**Search among crystals of space group P-4m2 for a given maximum zone-centre phonon frequency without LO shift**

This entry records a search among 11 crystals of space group P-4m2 for one with a maximum zone-centre phonon frequency without LO shift of 634 cm⁻¹, to within 20 cm⁻¹. Candidates are calculated one after another using CHGNet 0.3.0 in the chgnet package.

Earlier calculations provide the mean nearest-neighbour distance for every candidate, as given in the following table.

```
candidate  mean nearest-neighbour distance (Å)
In2AsP                                    2.61
Zn2SeS                                    2.40
ZnCdTe2                                   2.74
GaInAs2                                   2.55
HfVO4                                     1.96
ZrHfO4                                    2.08
GaInSb2                                   2.75
GaAl3N4                                   1.91
HfTi2WO8                                  2.00
Ga2AsP                                    2.41
HfSnO4                                    2.06
```

Among crystals of space group P-4m2, a larger mean nearest-neighbour distance has in earlier results mostly gone with a lower maximum zone-centre phonon frequency without LO shift, and the selection is made accordingly. For HfSnO4, the first candidate, the calculation gave 611 cm⁻¹. Too low. Following the rule of thumb, HfTi2WO8 was chosen next for its smaller mean nearest-neighbour distance of 2.00 Å, and it gave 527 cm⁻¹. The rule of thumb did not hold for HfTi2WO8, whose result lies further from the target. The mean nearest-neighbour distance alone is not decisive, so the search proceeds. As the value is too low, the search moved to a smaller mean nearest-neighbour distance, choosing GaAl3N4 (1.91 Å). The calculation gave 729 cm⁻¹. A linear estimate from the last two results placed the target at a mean nearest-neighbour distance of about 1.95 Å. The nearest candidate left was HfVO4 (1.96 Å), which gave 637 cm⁻¹. The result matches the target of 634 cm⁻¹, so this is the crystal that was looked for. The search took four runs.